The aim is to find the pressure at which the density of Zn2Al3InO8 (R-3m) reaches 5.382 g/cm³, to within 0.020 g/cm³. This is answered with r2SCAN calculations in VASP. Calculations can be run only at the following settings: 0, 4, 8 and 12 GPa.

At 0 GPa, the starting point, the result is 5.263 g/cm³. The value so far is too low. Since pressure raises the density, the next setting lies on the side this indicates, and 4 GPa gives 5.371 g/cm³. The target is reached to within tolerance, and the search ends.